Calculations with r2SCAN in the unnamed plane-wave code are used to find at which share of In replaced by Ga the density of Y2Sc2In3N7 (Imm2) equals 6.516 g/cm³, within 0.030 g/cm³. Calculations are available only at 0, 33.3, 66.7 and 100 %.

The calculation at 100 %, the first in the series, gives 5.887 g/cm³.

At the first setting, which lies at the edge of the range, the value was too low. The search continues on the only side left, with 66.7 %, and the result is 6.128 g/cm³.

A straight line through the last two runs reaches the target at about 13 %. The nearest available setting is 0 %, which gives 6.537 g/cm³.

The target is reached within the tolerance, and the search finishes here.